For SrZrAl2O6 (P4/mmm), the pressure is sought at which the density comes to 5.545 g/cm³ within 0.007 g/cm³. The runs use PET-MAD-S 1.6+D3(BJ) in UPET 0.3.1. Calculations are available only at the following settings: 0, 2, 4 and 6 GPa.

The first run, at 0 GPa, gives 5.489 g/cm³.
Because pressure raises the density and the value so far is too low, 2 GPa is the setting to try next. It gives 5.540 g/cm³.
The value falls inside the tolerance around the target, 5.545 g/cm³, and the search ends.